**Screening crystals that contain titanium for a chosen value of the density of states near the Fermi level**

To find which of 12 crystals that contain titanium reaches a density of states near the Fermi level of 0.32 states/eV per atom within 0.04 states/eV per atom, the candidates are calculated one by one with PBEsol in VASP 6.6.1.

Earlier calculations give the mean nearest-neighbour distance of each candidate, as listed below.

| candidate | mean nearest-neighbour distance (Å) |
|---|---|
| TiCdSeO2 (P4/mmm) | 2.2140 |
| TiAg3 (I4/mmm) | 2.8174 |
| TiMoSi3Ge (Amm2) | 2.6230 |
| TiNbIr6 (P-6m2) | 2.7096 |
| Ti3Al (Cu3Au type) | 2.8288 |
| TiGeSb (P4/nmm) | 2.7176 |
| HfTiNbN3 (P3m1) | 2.1635 |
| ZrTiNi2 (Heusler) | 2.6630 |
| TiCuAgW (P4mm) | 2.6572 |
| TiNbSi2C4 (P3m1) | 1.9384 |
| Ti2CN (Pmm2) | 2.1567 |
| Ti4Au3Ir (P4/mmm) | 2.7208 |

Within crystals that contain titanium, earlier results show that the density of states near the Fermi level is mostly higher where the mean nearest-neighbour distance is larger. This tendency guides the selection. The first candidate is Ti2CN, with a density of states near the Fermi level of 0.75 states/eV per atom. Next comes TiNbSi2C4, chosen for its smaller mean nearest-neighbour distance of 1.9384 Å because the last result was too high, and it yields 0.31 states/eV per atom. Here the tolerance is met, and this crystal is the one that was looked for.